Which of the crystals that contain cadmium has the transverse speed of sound we are after?

The task is to find which of 11 crystals that contain cadmium has a transverse speed of sound of 2.8 km/s, within 0.1 km/s. We shall calculate the transverse speed of sound with PET-OMat-S in UPET 0.3.1, taking one candidate after another.

The following table gives the mean atomic mass of each candidate. These values are already known.

| candidate | structure | mean atomic mass (u) |
|---|---|---|
| CdTe | R3m | 120.00 |
| Cd4TeSeS2 | Cm | 90.04 |
| MgZnCd2TeS3 | P1 | 67.29 |
| Be4CdTeS4 | R3m | 40.43 |
| Na5Cd2As3 | I4/mmm | 56.45 |
| CaCdO2 | P-3m1 | 46.12 |
| ZnCd5Se4S2 | P3m1 | 83.95 |
| CdNi2Ag2Ge | P-6m2 | 86.36 |
| Cd3SeS2 | P-3m1 | 80.05 |
| CdAgAsS3 | Cc | 65.23 |
| MgCd2Se2S | Cmc2_1 | 73.19 |

A helpful pattern from earlier results on crystals that contain cadmium is that a higher mean atomic mass usually comes with a lower transverse speed of sound. We follow it when choosing.

First, Cd3SeS2: the calculation gives 2.3 km/s. We are below the target, so we go to CaCdO2, whose mean atomic mass is lower at 46.12 u. This gives 2.5 km/s. That is too low, so we pick a crystal with a lower mean atomic mass: Be4CdTeS4, whose mean atomic mass is 40.43 u. It gives 2.8 km/s. That falls within the tolerance, so the search among the crystals is complete.